Among 12 crystals of space group P4/mmm, which one has a density of 5.35 g/cm³, to within 0.20 g/cm³? Candidates are calculated one after the other with SevenNet-l3i5 in SevenNet.

The following table lists the candidates and their known mean atomic mass.

| candidate | mean atomic mass (u) |
|---|---|
| Mn2CoPt | 91.0 |
| La6ZnInC2 | 103.8 |
| Al4CuIr | 60.6 |
| AuPd | 151.7 |
| FeCoNi6 | 58.4 |
| SrCaTa2O6 | 58.6 |
| Ba2ScTaO6 | 59.7 |
| NaYPb2O6 | 62.2 |
| TiNbAl5Co | 41.8 |
| Sr3Zr2SnO9 | 47.2 |
| Cr6IrRuN2 | 63.3 |
| TiSn3O6 | 50.0 |

Among crystals of space group P4/mmm, a higher mean atomic mass has mostly been found together with a higher density in earlier results, and the search is directed accordingly.

For NaYPb2O6, the first crystal considered, the calculation gives 6.89 g/cm³.

This is too high, so a crystal with a lower mean atomic mass is chosen next: Sr3Zr2SnO9, with a mean atomic mass of 47.2 u. It gives 5.40 g/cm³.

This crystal meets the criterion, and no further candidates need to be examined.